Here it is shown how one of 11 crystals of space group Amm2 can be found with a density within 0.3 g/cm³ of 11.0 g/cm³. Each calculation is made with PET-OMat-S in UPET 0.3.1 and covers a single candidate. For all candidates, the mean atomic mass is known in advance. It is given in the table below.

\begin{tabular}{lr}
\hline
candidate & mean atomic mass (u) \\
\hline
GaB3P2N2 & 24.01 \\
Fe3CoAuPd & 88.31 \\
Ga3AlAs4 & 66.98 \\
Zn2CdNiO4 & 45.73 \\
Mg6AuSb & 58.07 \\
Ta2Au2P3Cl3 & 95.51 \\
GaIn3P4 & 67.26 \\
La2PdSi6 & 61.42 \\
Sr2Zr2P3Cl3 & 55.70 \\
Fe3Ni5 & 57.62 \\
LaYRe4Si2C2 & 105.28 \\
\hline
\end{tabular}

The choice of candidates can be guided by earlier results for crystals of space group Amm2. In those, the density was mostly higher when the mean atomic mass was higher. A value of 4.7 g/cm³ is obtained for Ga3AlAs4, the first candidate. This result is too low, so a crystal with a higher mean atomic mass is chosen next: LaYRe4Si2C2, whose mean atomic mass is 105.28 u. It gives 10.8 g/cm³. The crystal that was sought has thus been found.